## A screen of crystals of space group P-4 for a desired band gap

Calculations with PBEsol in VASP are used to search 12 crystals of space group P-4 for one whose band gap comes to 3.181 eV, allowing a deviation of 0.100 eV, with one candidate calculated at a time. The table below gives the volume per atom of the candidates, taken from earlier calculations.

```
candidate       volume per atom (Å³)
Ti3SnO8                       24.335
NaLi3Ga4S8                    20.645
Ti3SnS8                       24.766
ZnSiAsP                       20.008
AlAgSeS                       22.300
Ti3SnSe8                      27.510
AlGaAg2Se2S2                  22.423
MgGeSbAs                      27.590
Sr4MgCdSi4O14                 14.268
Ti3SnTe8                      27.416
ZnSnSbAs                      27.996
Sr3CaTi2Pb2O12                12.996
```

Previous results for crystals of space group P-4 suggest an opposing trend: where the volume per atom is larger, the band gap is mostly smaller, and the search draws on this.

The first crystal calculated is MgGeSbAs, which gives 0.443 eV. Because the value is below the target, Sr4MgCdSi4O14 is tried next, since its volume per atom of 14.268 Å³ is smaller. It returns 3.887 eV. With the value too high, the next choice is ZnSiAsP, which has a larger volume per atom of 20.008 Å³ and gives 1.077 eV. Across the three runs carried out, no crystal met the requirement. The guiding rule and the values already obtained indicate that the desired volume per atom should lie between 14.268 Å³ and 20.008 Å³, and because none of the untried candidates falls inside these bounds, the search was brought to an end. The nearest value was found for Sr4MgCdSi4O14, namely 3.887 eV.